We used the unnamed code with PBEsol to work out which biaxial strain in the (001) plane gave Sr2HfRuO6 (I4/m) a density of 7.26 g/cm³, allowing 0.01 g/cm³ either way. Only the settings -1.5, -1, -0.5 and 0 % are admissible for the calculations.

We started at 0 % and got 7.21 g/cm³.

At this point the value was too low. We knew that stretching a crystal usually lowers its density, so we moved to -1 %, which gave 7.31 g/cm³.

Going by a straight line through the two latest results, the target sat at roughly -0.50 %. The closest setting on offer was -0.5 %, which came out at 7.26 g/cm³.

So -0.5 % did it, with 7.26 g/cm³.